# Biaxial strain in the (0001) plane needed for a target mean nearest-neighbour distance of GaInN2 (P3m1)

Which biaxial strain in the (0001) plane brings the mean nearest-neighbour distance of GaInN2 (P3m1) to 2.002 Å, within 0.001 Å? Calculations with PBEsol, done in VASP, settle this. Runs are possible only at -2.4, -1.2, 0, +1.2 and +2.4 %.

The search starts at 0 %. The result is 2.010 Å. The value is too high. We know that stretching a crystal usually moves its atoms apart. So we move to -2.4 %. The result is 1.995 Å.

The last two runs define a straight line. It meets the target near -1.3 %. The closest setting is -1.2 %, which gives 2.002 Å. This is close enough. The search stops.